Target: a volume per atom of 11.50 Å³ for Si3Ge3N8 (Pm), within 0.02 Å³. The biaxial strain in the (100) plane is varied in PBEsol runs with Quantum ESPRESSO. The only available settings are -0.75, 0, +0.75 and +1.5 %.

At 0 %, the first run gives 11.40 Å³.
The value so far is too low. Since stretching a crystal usually gives it more volume, the next run uses +0.75 %, which gives 11.50 Å³.
With this result inside the tolerance, the search is complete.